The search concerned 9 films that contain ruthenium. A surface energy of 1.057 J/m², with a tolerance of 0.050 J/m², was to be found, and the candidates were calculated one at a time at the PBE level with the unnamed plane-wave code.

The mean nearest-neighbour distance of each candidate is known from earlier calculations and is listed below.

```
candidate            crystal structure    film  mean nearest-neighbour distance (Å)
LiLa2RuO6(010)                  P2_1/c  11.6 Å                                2.030
Al4CuRu(100)                    P4/nmm   4.1 Å                                2.441
NiRuGe2(100)                      P2_1  14.3 Å                                2.437
Zr3RuW2Si3(010)                   Amm2  12.2 Å                                2.595
NiRuSiSn(100)                   Pmn2_1   7.4 Å                                2.354
VRuN(100)                        I-4m2  10.1 Å                                2.002
Ti3Ta3Cu2Ru4(10-10)              P-3m1   7.6 Å                                2.557
RuWO4(100)                        Cmmm   6.8 Å                                1.899
GdPdRuSi2(100)                   I-4m2   6.1 Å                                2.522
```

In earlier results for films that contain ruthenium, candidates with a larger mean nearest-neighbour distance mostly showed a higher surface energy as well. The search is directed accordingly.

1. The calculations began with NiRuGe2(100), whose surface energy came out as 1.399 J/m².
2. Since the last result was too high, a candidate with a smaller mean nearest-neighbour distance was taken. For NiRuSiSn(100) (2.354 Å), 1.626 J/m² was obtained.
3. For NiRuSiSn(100), the deviation from the target increased, in contradiction to the rule of thumb. Factors other than the mean nearest-neighbour distance must contribute, and further candidates were considered. A result above the target was obtained, so LiLa2RuO6(010) was selected, having a smaller mean nearest-neighbour distance of 2.030 Å. The calculation gave 1.024 J/m².

This crystal meets the tolerance and is recorded as the result of the search, which required three runs.